Calculations with PBEsol in VASP seek the share of Zr replaced by Hf at which the volume per atom of ZrWN2 (P-6) equals 11.33 Å³, within 0.01 Å³. The possible settings are 0, 33.3, 66.7 and 100 %. Values between them were not calculated.

The search starts at 33.3 %. This gives 11.41 Å³. The result is too high. A second run at 0 % shows the direction. It gives 11.45 Å³.

A linear estimate from the last two runs puts the target near 100 %. The closest setting is 100 %, which gives 11.29 Å³. A straight line through the last two runs reaches the target at about 75 %. The nearest available setting is 66.7 %. It gives 11.33 Å³. This is within the tolerance, and the search ended.